Among 10 crystals of space group R-3 that contain selenium, we want one whose transverse speed of sound comes to 2.616 km/s, within 0.040 km/s. Calculations run one candidate at a time with PET-OMAD-S in UPET 0.3.1. From earlier calculations, the mean nearest-neighbour distance is already known for every candidate:

```
candidate   mean nearest-neighbour distance (Å)
LiBi6Se8                                 2.8487
Li2TaNbSe6                               2.5539
La2ZnNiSe6                               2.5526
LiW6Se8                                  2.5331
Sb3Se8                                   2.5984
Li2NbSbSe6                               2.5664
AlInSe3                                  2.5681
Mo6SbSe8                                 2.5389
MgSiSe3                                  2.4906
Mg6WSeO12                                1.9077
```

For crystals of space group R-3 that contain selenium, earlier calculations suggest that the mean nearest-neighbour distance and the transverse speed of sound tend to move in opposite directions: a larger mean nearest-neighbour distance mostly means a lower transverse speed of sound. That guides which candidate to try. The first candidate is Mo6SbSe8, and its transverse speed of sound comes out as 2.168 km/s. Below the target. MgSiSe3 has a smaller mean nearest-neighbour distance, 2.4906 Å, and gives 2.614 km/s. So this is the one, and no further candidates need checking.